## Searching crystals that contain phosphorus for a chosen band gap

There are 10 crystals that contain phosphorus to choose from. We want one whose band gap is 2.258 eV, to within 0.200 eV. The band gap is calculated for each candidate in turn, with ABINIT 10.8.3 at the LDA level. The crystal structures were relaxed beforehand with r2SCAN+D3(BJ). The mean atomic mass is already known for every candidate. It is listed below.

```
candidate,structure,mean atomic mass (u)
BaP2H4O4,Ccce,24.3
PI3,P6_3,102.9
B6PN5,P-6m2,13.8
GaB5P3N3,P3m1,21.6
BPS4,I222,28.3
InPS4,I222,45.7
PBr3,P6_3,67.7
AlB7P8,Pmm2,21.9
InB5P3N3,P3m1,25.3
PCl3,P6_3,34.3
```

We pick candidates using earlier results for crystals that contain phosphorus. In that group, mean atomic masses and band gaps mostly rise together.

For B6PN5, the first candidate, we get 0.191 eV. Below target. The next choice is InPS4, with a higher mean atomic mass of 45.7 u. Its result is 1.833 eV. The result is below the target. The next candidate should have a higher mean atomic mass. We take PBr3, whose mean atomic mass is 67.7 u, and get 2.852 eV. The mean atomic mass range left open by the search is 45.7 u to 67.7 u. This range follows from the results so far and the rule used to pick candidates. There are no untried candidates inside it. The search therefore ends here, after three runs. Of the crystals tried, InPS4 came closest with 1.833 eV.